This section records a search for the strain along [010] under uniaxial stress at which the transverse strain of LuSbAs (C2) equals 0.660 % to within 0.070 %. All runs used PET-OMat-S in UPET 0.3.1. The answer has to come from runs at -3, -1.5, +1.5 and +3 %, as I cannot run at any other setting.

At +1.5 %, the first run gives -0.350 %. The current value is too low. From physics, a crystal that is stretched in one direction usually shrinks across it. The next setting is therefore -3 %, and there the value is 0.663 %. This is within the tolerance, so I ended the search here.